Using the biaxial strain in the (0001) plane to bring the Fermi velocity of ZnNiSe2 (R-3m) to a wanted value

For ZnNiSe2 (R-3m), we look for the biaxial strain in the (0001) plane at which the Fermi velocity comes to 5.43 ×10⁵ m/s, allowing a deviation of 0.02 ×10⁵ m/s. Each run uses PBEsol in GPAW 26.7.0. Calculations are available only at the following settings: -2.4, -1.6, -0.8 and 0 %.

We begin at 0 % and obtain 5.31 ×10⁵ m/s. Here the first result is too low, and it came from an extreme setting. That leaves settings on one side only. Taking −1.6 % next, we obtain 5.52 ×10⁵ m/s. Next, a straight line through the two latest points suggests about −0.91 %. The nearest available choice, −0.8 %, yields 5.42 ×10⁵ m/s. With this result inside the tolerance, the search ends after three runs.